Setting the pressure for a given volume per atom of Ti3Sn (P6_3/mmc)

It is to be determined at which pressure a volume per atom of 16.070 Å³ ± 0.060 Å³ is obtained for Ti3Sn (P6_3/mmc). PET-OMAD-S calculations are run in UPET 0.3.1 for this. Runs can be performed at the following settings only: 0, 3, 6, 9 and 12 GPa.

The search is started at 0 GPa, where 17.342 Å³ results. It is known that pressure lowers the volume per atom. With the current value too high, the search was therefore moved to 3 GPa, which gave 16.851 Å³. Linear estimation from the last two runs points to about 7.8 GPa, so 9 GPa is used as the nearest setting. This yields 16.186 Å³. The last step went the right way but not far enough, so 12 GPa is tried next. It gives 15.879 Å³. Since no setting lies between 9 GPa and 12 GPa, and neither of their results is within the tolerance of the target, the search stops here. The target of 16.070 Å³ is bracketed by the two results. The closest result is 16.186 Å³, at 9 GPa, and a straight-line estimate gives about 10.1 GPa for 16.070 Å³.